Screening crystals of space group I4/mmm that contain nitrogen for a target bulk modulus

Among 12 crystals of space group I4/mmm that contain nitrogen, a crystal is sought whose bulk modulus lies within 4.00 GPa of 311.09 GPa. The bulk modulus is obtained candidate by candidate from r2SCAN calculations in the unnamed code. The table below records the formation energy of the candidates, taken from earlier calculations.

```
candidate  formation energy (eV/atom)
Zr2HfN3                         −1.93
Ti2NbCN2                        −1.48
Zr3RuN4                         −1.35
Nb3CN2                          −0.99
YSc2InN4                        −1.49
Zr2HfCN2                        −1.71
Ti2MoCN2                        −1.24
HfTi2N3                         −1.91
Zr2N2O                          −2.36
YSc2N3                          −2.05
Zr3HfN4                         −1.93
HfTi2CN2                        −1.61
```

The choice among the candidates draws on earlier results for crystals of space group I4/mmm that contain nitrogen, in which those with a higher formation energy mostly also have a higher bulk modulus.

The first candidate is HfTi2N3, whose bulk modulus comes out as 278.03 GPa.

As the value is too low, the search moved to a higher formation energy, taking HfTi2CN2 (−1.61 eV/atom). The outcome was 269.43 GPa.

The result for HfTi2CN2 moved away from the target, contrary to the rule of thumb, which indicates that formation energy is not the only factor. The search continues. Because the result is too low, a candidate with a higher formation energy followed, namely Ti2MoCN2 with −1.24 eV/atom. The calculated value is 308.76 GPa.

This crystal is therefore the one sought, and the search is concluded after three runs.